We look for a band gap of 1.9 eV, within 0.2 eV, among 13 crystals that contain magnesium. The candidates are calculated one after the other with r2SCAN0, run in VASP 6.6.1. The atomic positions and cell shapes had already been relaxed with r2SCAN. The present calculations start from those structures.

Each candidate comes with a known mean atomic mass, as listed here.

\begin{tabular}{lrr}
\hline
candidate & structure & mean atomic mass (u) \\
\hline
CaMgNi4O8 & I-4 & 31 \\
MgMn2O4 & I4\_1/a & 28 \\
MgTe & rock salt & 76 \\
MgTe & wurtzite & 76 \\
MgCd2O3 & P3m1 & 50 \\
MgNi2O4 & I4\_1/a & 29 \\
MgS & zinc blende & 28 \\
MgTe & NiAs type & 76 \\
MgSe & NiAs type & 52 \\
Mg2Ge & antifluorite & 40 \\
MgZn2O3 & P3m1 & 34 \\
MgZnSn2As4 & I-4 & 78 \\
KMgF3 & cubic perovskite & 24 \\
\hline
\end{tabular}

Among crystals that contain magnesium, a higher mean atomic mass has mostly gone with a smaller band gap in earlier results. This helps us decide which candidate to try.

First in line is MgTe (NiAs type). The calculated band gap is 2.5 eV. Too high. To bring the value down, we move to a higher mean atomic mass. The next candidate is MgZnSn2As4 with 78 u, and it gives 1.8 eV. This crystal meets the target of 1.9 eV. The search took two runs.